Picking from crystals that contain gallium by bulk modulus

Candidates are 9 crystals that contain gallium. Want bulk modulus at 58.2 GPa, within 6.0 GPa. SevenNet-0+D3(BJ) in SevenNet, one at a time.

Each candidate already has a calculated mean nearest-neighbour distance. The values are below.

| candidate | structure | mean nearest-neighbour distance (Å) |
|---|---|---|
| Ga2InAs3 | Imm2 | 2.489 |
| GaInN2 | P3m1 | 2.004 |
| Al3Ga4As7 | P1 | 2.450 |
| YScGaN3 | P3m1 | 2.244 |
| ScGa2InO6 | R3 | 1.987 |
| Sc5GaN6 | C2/m | 2.190 |
| GaIn4P5 | R3m | 2.489 |
| ZnAlGaSiAs4 | I-4 | 2.404 |
| GaInSe2 | P-6m2 | 2.559 |

For crystals that contain gallium, a larger mean nearest-neighbour distance mostly goes with a lower bulk modulus. That is from earlier results. We use it to pick the next candidate.

Began with Sc5GaN6, which gives 220.0 GPa. Over target, so larger mean nearest-neighbour distance next. Candidate GaInSe2, mean nearest-neighbour distance 2.559 Å. Result: 32.3 GPa. Under target, so smaller mean nearest-neighbour distance next. Candidate Ga2InAs3, mean nearest-neighbour distance 2.489 Å. Result: 58.5 GPa. So this crystal meets the target of 58.2 GPa. Search finished after three runs.